**A crystal with the wanted transverse speed of sound among crystals of space group I-4m2 that contain nitrogen**

Among 12 crystals of space group I-4m2 that contain nitrogen, I looked for one with a transverse speed of sound of 2.14 km/s, within 0.07 km/s, calculating one at a time with PET-OMat-S in UPET 0.3.1.

The table below collects the volume per atom of the candidates from earlier calculations.

```
candidate   volume per atom (Å³)
Al3PN2                    13.418
Ga3As2N                   19.135
In5As2N3                  20.788
In5As4N                   26.354
Al3As2N                   18.169
AlGa2In2N5                13.109
In3As2N                   24.360
AlIn2N3                   14.052
AlGa2P2N                  17.490
Al2InAs2N                 19.673
Al2InP2N                  18.189
Hf4CN2                    13.566
```

Among crystals of space group I-4m2 that contain nitrogen, a larger volume per atom has mostly gone with a lower transverse speed of sound in earlier results. That steered which candidate I picked next.

Hf4CN2 came first and gave 3.17 km/s.

To bring the value down, I chose Ga3As2N, with a larger volume per atom of 19.135 Å³, and it gave 2.99 km/s.

With the result too high, In5As2N3 came next because of its larger volume per atom (20.788 Å³). It gave 2.12 km/s.

That matches the target of 2.14 km/s, so the search among the crystals ended here after three runs.